Finding a target work function among films that contain arsenic

This search goes through 11 films that contain arsenic to find one with a work function of 4.728 eV within 0.050 eV. Candidates are calculated one by one using PBEsol in GPAW.

The table below lists the mean nearest-neighbour distance of each candidate, taken from earlier calculations.

| candidate | crystal structure | film | mean nearest-neighbour distance (Å) |
|---|---|---|---|
| GaBAs2(11-20) | R3m | 5.5 Å | 2.1538 |
| ZrAs2(001) | Pnma | 13.5 Å | 2.6545 |
| PtAs2(001) | C2/m | 22.1 Å | 2.5128 |
| MnAs(100) | Pnma | 8.1 Å | 2.4099 |
| AlB3As2P2(010) | Cm | 5.1 Å | 2.0194 |
| Ba3Zn6Bi2As4(101) | – | 12 Å, Bi at the surface | 2.6953 |
| Si3GeSn6As2(010) | – | 8 Å, As at the surface | 2.5897 |
| ScVAlAs(100) | Pmn2_1 | 7.5 Å | 2.5401 |
| Ti4ZnAs4Se(001) | I4/mmm | 5.1 Å | 2.5057 |
| Nb2AsP(100) | Pmm2 | 15.2 Å | 2.5186 |
| Ga3SbAs2(100) | I-4m2 | 6.2 Å | 2.4991 |

The choice is guided by what earlier results show for films that contain arsenic: where the mean nearest-neighbour distance is larger, the work function is mostly smaller. We start with Nb2AsP(100), which gives 4.645 eV. That is too low, so we move to a crystal with a smaller mean nearest-neighbour distance: Ga3SbAs2(100), at 2.4991 Å. It gives 4.783 eV. The value is above the target, so we go to a larger mean nearest-neighbour distance. PtAs2(001), with 2.5128 Å, gives 4.728 eV. This is the one we were looking for, found after three runs.